The aim is to find, among 10 crystals of four elements, one with an effective hole mass of 0.841 mₑ to within 0.050 mₑ. Each candidate is calculated in turn with PBEsol in GPAW. The crystal structures had been relaxed with PBE before these calculations. The table lists the minimum direct gap for each candidate, taken from earlier calculations.

| candidate | minimum direct gap (eV) |
|---|---|
| ZrHfTiO6 (P3m1) | 1.96 |
| LaYAl2O6 (P-3m1) | 3.54 |
| Na3BiSbCl9 (P3m1) | 2.68 |
| Y2HfTiO7 (Cm) | 4.32 |
| Si2GeCO8 (P3) | 4.11 |
| Li2TaNbO6 (R-3) | 2.88 |
| MgZnCdTe3 (P3m1) | 0.90 |
| YTaPb2O6 (Amm2) | 3.04 |
| KNaGeAs2 (Ima2) | 0.69 |
| Ca2TaAlO6 (P4/mmm) | 2.21 |

Among crystals of four elements, a larger minimum direct gap has mostly gone with a larger effective hole mass in earlier results, and the search uses this as a guide.

We begin with Si2GeCO8, which gives 1.950 mₑ.

Since the value is above the target, we turn to ZrHfTiO6, with a smaller minimum direct gap of 1.96 eV. It returns 0.703 mₑ.

The straight line through the last two results reaches the target at a minimum direct gap of about 2.20 eV. Next is Ca2TaAlO6, whose minimum direct gap of 2.21 eV is nearest, and the result is 1.203 mₑ.

The search ends without a match. From the results so far and the rule that guided the search, the wanted crystal should have a minimum direct gap between 1.96 eV and 2.21 eV, but none of the untried candidates lies in that range. The closest result was that of ZrHfTiO6, at 0.703 mₑ.